The pressure at which Pt2SiGe (Pmn2_1) attains a prescribed lattice parameter a

For Pt2SiGe (Pmn2_1), the pressure is sought at which the lattice parameter a equals 3.53 Å within a tolerance of 0.01 Å. The calculations use PBEsol in GPAW. At settings other than 0, 5, 10 and 20 GPa, no runs could be done.

The first run, at 0 GPa, gives 3.64 Å. It is known that pressure usually shortens the lattice parameters. With the current value too high, the search therefore moves to 5 GPa, where the result is 3.61 Å. By a linear estimate based on the last two runs, the target lies at about 18.3 GPa. The next run is therefore at 20 GPa, with the result 3.53 Å. With this value the tolerance is met, and the search is complete.